Selecting from crystals that contain silver a crystal of given basal-plane thermal expansion coefficient at 300 K

The question here is which of 12 crystals that contain silver has a basal-plane thermal expansion coefficient at 300 K of 23 ×10⁻⁶/K, within 1 ×10⁻⁶/K. The basal-plane thermal expansion coefficient at 300 K is calculated with PBEsol in VASP, for one candidate at a time. The table below gives the shear modulus of every candidate, taken from earlier calculations.

```
candidate	structure	shear modulus (GPa)
BaAgSb	P6_3/mmc	28.3
CoAgO2	P6_3/mmc	57.6
Ag2F	CdI2 type	23.4
AlAgO2	P6_3/mmc	64.2
InAgO2	R-3m	31.3
SrAgP	P6_3/mmc	39.9
YAg2	I4/mmm	33.2
AlAg	WC type	36.2
GaAgO2	R-3m	48.9
Ag2H	CdI2 type	21.8
InAgO2	P6_3/mmc	31.7
BaAgAs	P-6m2	30.9
```

Earlier results for crystals that contain silver show that those with a higher shear modulus mostly have a smaller basal-plane thermal expansion coefficient at 300 K. This guides the choice among the candidates.

1. For the first candidate, BaAgAs, the basal-plane thermal expansion coefficient at 300 K is found to be 12 ×10⁻⁶/K.
2. Since the result falls short of the target, we turn to a lower shear modulus and take Ag2H, with 21.8 GPa, which gives 24 ×10⁻⁶/K.

This is the crystal that was sought, and the search ends here.